### A search of crystals of three elements for a specified formation energy

We sought, among 9 crystals of three elements, a crystal with a formation energy of -0.635 eV/atom to within 0.050 eV/atom. Candidates were calculated one after another with PBEsol using CP2K 2026.2.

The mean atomic mass of each candidate is already known and is listed below.

```
candidate,structure,mean atomic mass (u)
NbNO,C2/m,41
Ta3NbIr8,P3m1,181
Sb4Te3S3,Cm,97
HfNbNi2,P4/mmm,97
Zn5Te4Se,R3m,92
HfMoN2,C2/m,76
BaCuO2,Pmma,58
Al2GaN3,Cmc2_1,28
Sc6FeTe2,P-62m,65
```

The choice of candidates was guided by earlier results for crystals of three elements, in which a higher mean atomic mass mostly goes with a higher formation energy.

1. The search started with Al2GaN3, whose formation energy comes out as -1.183 eV/atom.
2. As the result falls short of the target, we turned to a crystal with a higher mean atomic mass, namely Sc6FeTe2 (65 u), which yields -0.642 eV/atom.

The result lies within the tolerance, and this crystal is therefore the one sought.